The aim is to identify, among 12 crystals that contain molybdenum, one whose formation energy equals −0.645 eV/atom within 0.030 eV/atom. Each candidate is calculated separately in UPET using PET-OMat-S.

For each candidate, the mean nearest-neighbour distance is available from earlier work and appears in the table below.

```json
[
  {"candidate": "Ti3NbMo4", "structure": "P4/mmm", "mean nearest-neighbour distance (Å)": 2.7544},
  {"candidate": "Co4Ru2WMo", "structure": "Amm2", "mean nearest-neighbour distance (Å)": 2.5557},
  {"candidate": "AlNiCuMo", "structure": "Pmmm", "mean nearest-neighbour distance (Å)": 2.6266},
  {"candidate": "Ti3MoSi4", "structure": "Pmmm", "mean nearest-neighbour distance (Å)": 2.5702},
  {"candidate": "Ti3Mo2N5", "structure": "R-3m", "mean nearest-neighbour distance (Å)": 2.1232},
  {"candidate": "WMo7", "structure": "P2/m", "mean nearest-neighbour distance (Å)": 2.7372},
  {"candidate": "TaW6Mo", "structure": "R-3m", "mean nearest-neighbour distance (Å)": 2.7448},
  {"candidate": "Rh9Mo", "structure": "P-6m2", "mean nearest-neighbour distance (Å)": 2.6893},
  {"candidate": "MnAlMo", "structure": "I4mm", "mean nearest-neighbour distance (Å)": 2.5269},
  {"candidate": "TiMoSi3Ge", "structure": "Amm2", "mean nearest-neighbour distance (Å)": 2.6405},
  {"candidate": "ZrHfMo4N6", "structure": "P3m1", "mean nearest-neighbour distance (Å)": 2.1990},
  {"candidate": "CrW3Mo2N6", "structure": "R3", "mean nearest-neighbour distance (Å)": 2.1289}
]
```

In earlier results for crystals that contain molybdenum, those with a larger mean nearest-neighbour distance have, for the most part, a higher formation energy. The selection of candidates takes this into account. Calculated first, WMo7 gives a formation energy of −0.003 eV/atom. Too high, so ZrHfMo4N6 is tried next, with a smaller mean nearest-neighbour distance of 2.1990 Å. Its result is −0.742 eV/atom. With the value too low, MnAlMo is chosen next for its larger mean nearest-neighbour distance of 2.5269 Å. The calculation returns −0.224 eV/atom. The search ends here without a match. Judging by the results obtained so far and by the rule that guided the search, the crystal sought should have a mean nearest-neighbour distance between 2.1990 Å and 2.5269 Å, yet none of the candidates not yet computed falls within that interval. The closest value found was that of ZrHfMo4N6, at −0.742 eV/atom.